Using LDA (VWN) in FLEUR MaX-R8.1, the effective electron mass was calculated for one candidate at a time, to find which of 11 crystals that contain indium reaches 0.23 mₑ, within 0.02 mₑ. The geometries used here come from an earlier relaxation with PBEsol, not with the method that produced the tabulated values.

Earlier calculations give the following values of minimum direct gap for the candidates.

```
candidate	structure	minimum direct gap (eV)
YAl2InN4	P3m1	1.4
Sc2AlInN4	R-3m	2.0
ScAl2InN4	R3m	2.3
GaInN2	P3m1	0.4
ScInN2	I4_1/amd	1.7
Y2ScInN4	R3m	1.4
Al2InP3	P3m1	1.7
ScInN2	R-3m	2.5
Al4InN5	R-3m	3.3
LiInC	P6_3/mmc	0.4
YInN2	R-3m	1.9
```

For crystals that contain indium, previous calculations suggest a simple rule: where the minimum direct gap is larger, the effective electron mass is mostly larger. The next candidate is picked accordingly.

Starting with LiInC, the calculated effective electron mass is 0.06 mₑ. Too low, so we looked for a larger minimum direct gap. The choice is YAl2InN4, whose minimum direct gap is 1.4 eV, and the result is 0.22 mₑ. This crystal is the one we were looking for, so the search stops here.